## Which of the crystals that contain sulfur has the wanted elastic constant C11?

Out of 11 crystals that contain sulfur, which one has an elastic constant C11 of 43.1 GPa (within 5.0 GPa)? To find out, we calculated the elastic constant C11 for the candidates one after the other, using r2SCAN in the unnamed plane-wave code. Earlier calculations give us the volume per atom of each candidate, listed in the following table.

```
candidate           volume per atom (Å³)
AuPS4 (I-4)                       22.950
In4Se3S3 (R32)                    24.038
Sn2SeS (P4/mmm)                   25.962
LaSc2S4Br (P4/mmm)                29.510
Ge2SeS (P4/mmm)                   20.980
PbS (zinc blende)                 35.964
BeCd2Se2S (I-4m2)                 23.444
CdS (P6_3mc)                      25.390
Cd6Se5S (R3)                      28.250
RuS2 (Pa-3)                       14.888
La4Se3S (Pm-3m)                   27.756
```

Our choice was guided by earlier results for crystals that contain sulfur, where those with a larger volume per atom mostly have a lower elastic constant C11. First we calculated AuPS4: 67.6 GPa. This is higher than we want, so we went to In4Se3S3, whose volume per atom of 24.038 Å³ is larger. We get 115.1 GPa. With In4Se3S3 the value moved the wrong way, even though the rule of thumb said otherwise. The volume per atom alone does not settle it, so we went on. To bring the value down I chose La4Se3S, with a larger volume per atom (27.756 Å³). It gives 185.8 GPa. The result for La4Se3S is further from the target than before, which the rule of thumb did not predict. The volume per atom is only part of the story, and the search goes on. As the result exceeds the target, the search moves to a larger volume per atom. The next candidate, PbS (35.964 Å³), yields 39.8 GPa. The result for PbS, 39.8 GPa, is within the tolerance, so PbS is our answer. The search took four runs.